Control of the volume per atom of InAlN2 (R3m) by biaxial strain in the (0001) plane

At which biaxial strain in the (0001) plane does the volume per atom of InAlN2 (R3m) reach 13.075 Å³, within 0.030 Å³? We answer this with PBEsol calculations in VASP. The accessible settings are restricted to -1, 0, +1 and +2 %.

The first run, at 0 %, gives 12.892 Å³.

The result so far is too low. Given that stretching a crystal usually gives it more volume, +2 % is run next and yields 13.277 Å³.

Linear estimation puts the target at about +1.0 %. The nearest setting available is +1 %, giving 13.084 Å³.

This satisfies the tolerance, and the search is complete after three runs.